Which of 9 crystals of space group P-43m that contain bismuth has a lattice parameter a of 6.6639 Å, within 0.0400 Å? The candidates were calculated one at a time with r2SCAN in the unnamed plane-wave code to answer this. The mean atomic mass, already known for each candidate, is listed in the following table.

| candidate | mean atomic mass (u) |
|---|---|
| La3GdPt4Bi4 | 183 |
| Li8Ag4Bi3Sb | 77 |
| La4Pt4BiSb3 | 159 |
| In4Bi3Sb | 151 |
| LaGd3Pt4Bi4 | 186 |
| V4Fe4Bi3Sb | 98 |
| In4BiSb3 | 129 |
| V4Fe4BiAs3 | 72 |
| V4Fe4Bi3As | 94 |

For crystals of space group P-43m that contain bismuth, previous results indicate that the lattice parameter a is mostly larger when the mean atomic mass is higher, and the search made use of this.

The first candidate is In4BiSb3, whose lattice parameter a comes out as 6.6059 Å. Being too low, the result leads to La4Pt4BiSb3, a candidate with a higher mean atomic mass of 159 u. Its calculation gives 6.8632 Å. To bring the value down, the search moves to a lower mean atomic mass and takes In4Bi3Sb (151 u), which gives 6.7060 Å. Taken together, the results so far and the rule guiding the search place the sought crystal at a mean atomic mass between 129 u and 151 u. None of the untried candidates falls in that interval, so the search ends here without a match. The nearest result was that of In4Bi3Sb, at 6.7060 Å.